The question is this. At which biaxial strain in the (001) plane does the band gap of MgZn2Sn3O6 (Pm) reach 1.33 eV, within 0.01 eV? We answer it with calculations using PBE+D3(BJ) in VASP 6.6.1. The choice is restricted. Runs are possible at -1.5, -1, -0.5 and 0 %, and not at values in between.

The search begins at 0 %, and this run gives 1.46 eV.

The first setting tried was the outermost one available. The value it produced was too high. Only one direction is left open. The next run uses −1 % and returns 1.33 eV. That value is near enough to the target, so we stop after two runs.